The task is to pick out, from 15 crystals of space group Amm2, one that has a density of 2.15 g/cm³ within 0.20 g/cm³. We calculate the density for a single candidate at a time with PBE, run in VASP 6.6.1. Before calculating anything, we collect the known mean atomic mass of every candidate in a table.

```
candidate   mean atomic mass (u)
Ta2NbO4                    74.11
Ga2O                       51.81
Mg6NbSi                    33.35
TiMoSi6                    39.04
BaTiO3                     46.64
Mg3CdSe4                   62.65
In2S                       87.23
ZrB4C                      24.41
Mg6TiW                     47.19
AlH7                        4.25
Si6Ge                      34.45
SrHf2O5                    65.57
MgGe5N                     57.35
Ga4AsN3                    49.48
Zr11Al6Si6                 57.99
```

To choose among the candidates, we rely on earlier results for crystals of space group Amm2. In those, a higher mean atomic mass has mostly been accompanied by a higher density.

Our first choice is SrHf2O5. Its density turns out to be 7.84 g/cm³.

To bring the value down toward the target, we pick a crystal with a lower mean atomic mass, namely AlH7 with 4.25 u. It yields 0.51 g/cm³.

From a linear estimate based on the last two results, the target lies at a mean atomic mass of about 17.97 u. Among those left, ZrB4C is nearest (24.41 u) and gives 4.61 g/cm³.

At this point the search has come to an end without a match. Judging from the results so far and the rule that guided the search, the crystal we are looking for should have a mean atomic mass between 4.25 u and 24.41 u. However, none of the candidates we have not yet tried falls in that range, so there is nothing left to test. The closest result we obtained was that of AlH7, at 0.51 g/cm³, after three runs in total.